We look for a crystal with an effective electron mass of 0.20 mₑ, give or take 0.02 mₑ, among 12 crystals that contain scandium. The calculations use PBEsol in VASP and are done for one candidate at a time.

Before the search, we gather the minimum direct gap of each candidate from earlier calculations into a table.

| candidate | structure | minimum direct gap (eV) |
|---|---|---|
| Rb2ScInSe4 | I-42m | 2.237 |
| Sc3BN4 | P2_1/m | 0.434 |
| CaSc2ZrO6 | P4/mmm | 1.405 |
| ScBSe3 | R-3c | 1.427 |
| ScAlN2 | I4_1/amd | 0.934 |
| YSc4InN6 | P2/m | 0.416 |
| Sc3Al2InN6 | Pmm2 | 0.940 |
| Y6ScInN8 | P2/m | 0.401 |
| KScPb2S6 | Amm2 | 0.507 |
| ScAgSe2 | R3m | 1.354 |
| MgSc4ZnO8 | F-43m | 3.537 |
| LuSc3N4 | P-43m | 2.271 |

For crystals that contain scandium, earlier results suggest that the effective electron mass tends to be larger when the minimum direct gap is larger. We let this guide the search.

1. For the first candidate, Rb2ScInSe4, we obtain an effective electron mass of 0.53 mₑ.
2. We are above the target, so we move to KScPb2S6, with a smaller minimum direct gap of 0.507 eV. Its result is 0.46 mₑ.
3. Too high. We therefore choose Y6ScInN8, whose minimum direct gap is smaller (0.401 eV), and find 0.21 mₑ.

The result fits the target of 0.20 mₑ, so this is the crystal we wanted. In all, the search took three runs.